Using SIESTA with PBE, we vary the strain along [0001] under uniaxial stress for Zn4CdSe4S (R3m) until its minimum direct gap comes to 0.89 eV, within 0.01 eV. Calculations can be done at -1.5, -0.75, 0, +0.75 and +1.5 % only, which sets the resolution of the answer.

The search begins at 0 %, which gives 0.85 eV.

Too low, but a single run does not tell us the direction. At +1.5 % the result is 0.77 eV.

A straight line through the last two runs reaches the target at about -0.75 %. The nearest available setting is -0.75 %, which gives 0.89 eV.

This is within the tolerance, so the search stops here.